# Search over biaxial strain in the (001) plane for a target density in CoNiGe2 (Pmn2_1)

The task is to find the biaxial strain in the (001) plane at which the density of CoNiGe2 (Pmn2_1) reaches 8.419 g/cm³, within 0.010 g/cm³, using PET-OMAD-S calculations in UPET. Runs are possible at -2, -1, 0, +1 and +2 % only, so the answer has to be one of these settings.

Starting at 0 %, the calculation gives 8.469 g/cm³. With the value too high, the choice of the next setting follows from the fact that stretching a crystal usually lowers its density. It is +2 %, with a result of 8.371 g/cm³. A straight line through the last two runs reaches the target at about +1.0 %. The nearest available setting is +1 %, which gives 8.419 g/cm³. Here the target of 8.419 g/cm³ is met within the tolerance, after three runs in total.